The question is which of 12 crystals that contain magnesium reaches an elastic constant C33 of 34 GPa, to within 4 GPa. Each candidate is calculated in turn using PET-MAD-S 1.6 in UPET.

The table below lists the mean nearest-neighbour distance of every candidate, taken from earlier calculations.

| candidate | mean nearest-neighbour distance (Å) |
|---|---|
| MgZn2CdS4 (P3m1) | 2.376 |
| MgCuP (P4/nmm) | 2.484 |
| Ba2MgBr6 (P-3m1) | 3.020 |
| MgHg4Se5 (I-4m2) | 2.651 |
| MgCd3Se2S2 (P3m1) | 2.548 |
| MgZn2CdS4 (P-42m) | 2.385 |
| MgSnTeSe (P4/mmm) | 2.970 |
| Mg3BN3 (P4/mmm) | 1.753 |
| LaMg2Te3F (P-6m2) | 2.829 |
| MgZn5Se3S3 (P3m1) | 2.376 |
| MgPb2S3 (P-3m1) | 2.846 |
| Li6Mg5Al (P3m1) | 2.878 |

The choice was guided by earlier results for crystals that contain magnesium, among which those with a larger mean nearest-neighbour distance mostly have a lower elastic constant C33. For the first candidate, MgZn2CdS4 (P3m1), the result is 119 GPa. This is too high, so a crystal with a larger mean nearest-neighbour distance is next: LaMg2Te3F, whose mean nearest-neighbour distance is 2.829 Å. It gives 95 GPa. Since the value is too high, the next candidate is Ba2MgBr6, with a larger mean nearest-neighbour distance of 3.020 Å. Its result is 35 GPa. The result matches the target of 34 GPa within the tolerance, so this crystal is the one sought.